Finding the strain along the line at right angles to a shortest lattice vector under uniaxial stress at which Bi4Te5Se (single layer) has a given minimum direct gap

The task is to find the strain along the line at right angles to a shortest lattice vector under uniaxial stress at which Bi4Te5Se (single layer) has a minimum direct gap of 1.12 eV. A deviation of 0.01 eV is allowed. Each run is a calculation with PBEsol, done in GPAW 26.7.0. Only the following settings can be computed: 0, +1.2, +2.4 and +3.6 %.

The first run is at 0 %. It gives 1.19 eV.

Step 2. The value from the first run is too high. That run used an end setting, so all remaining settings lie on one side of it. We take +1.2 % next. The result is 1.12 eV.

That is within the tolerance, and no further run is needed.